12 crystals that contain sulfur are candidates. Target band gap: 1.33 eV, within 0.09 eV. Each is calculated in turn with HSE06@PBE in GPAW. Before these runs, each structure was relaxed with PBE.

Mean atomic mass, already known, for each candidate:

```
candidate,mean atomic mass (u)
KNa2S3 (Amm2),30.21
LiAgSO4 (P6_3),30.12
Li3PSe2S2 (P-42m),34.23
MgZnCd2S2O2 (Amm2),51.33
Zn2Cd2TeS3 (Pmm2),72.42
Zn3CdSe2S2 (P3m1),66.33
ZnCdSeS (Cm),72.21
KTaSO2 (P4mm),56.82
Zn8Te3SeS4 (P3m1),69.57
Mg3Se2S (I-4m2),43.82
Ga2SeS2 (Imm2),56.51
BeCdSeS (Cm),58.11
```

In earlier results for crystals that contain sulfur, the band gap is mostly smaller when the mean atomic mass is higher. This is used to pick candidates.

Zn2Cd2TeS3 first: 1.13 eV. The value lies below the target, and a candidate with a lower mean atomic mass is taken: Zn8Te3SeS4 (69.57 u), which gives 1.28 eV. That meets the target. The search ends with this crystal after two runs.